## Finding among crystals of space group Pmm2 that contain oxygen a crystal with a given degree of spin polarisation near the Fermi level

Among 8 crystals of space group Pmm2 that contain oxygen, the workflow searches for one with a degree of spin polarisation near the Fermi level of 55.8 % within 3.0 %. The degree of spin polarisation near the Fermi level is obtained from rev-vdW-DF2 calculations in VASP 6.6.1, one candidate at a time. The following table gives the volume per atom of the candidates, as obtained in earlier calculations.

```
candidate	volume per atom (Å³)
AlFeCl2O2	15.4
Ti2AlFeO6	11.2
Ni2SBr2O	18.5
Cr2TeBr2O	23.9
Cr2SeI2O	23.7
FeAsSO2	14.3
FeSbSO2	15.0
Co2SeI2O	20.5
```

Previous results for crystals of space group Pmm2 that contain oxygen point to a common trend, in which candidates with a larger volume per atom mostly have a higher degree of spin polarisation near the Fermi level. This trend is used to pick the next candidate.

1. The search begins with Ti2AlFeO6, which gives 15.9 %.
2. The last result falls short of the target, so AlFeCl2O2 is calculated next, with a larger volume per atom of 15.4 Å³. It gives 33.7 %.
3. From the last two points, a straight line predicts a volume per atom of roughly 20.6 Å³. The nearest remaining crystal is Co2SeI2O, with 20.5 Å³. It yields 55.5 %.

This crystal is the one that was looked for, so the search ends here.